Finding the share of Te replaced by Se that gives ZnCd3Te3S (Amm2) a chosen mean nearest-neighbour distance

Wanted is the share of Te replaced by Se at which the mean nearest-neighbour distance of ZnCd3Te3S (Amm2) comes to 2.66 Å, give or take 0.01 Å. The answer comes from calculations with B3PW91 in VASP. Runs are possible only at 0, 33.3, 66.7 and 100 %.

The first run is at 33.3 % and gives 2.62 Å. The result is too low, and one run cannot show the direction. So the next run is at 0 %, which gives 2.66 Å. This lies within the tolerance. The search ends after two runs.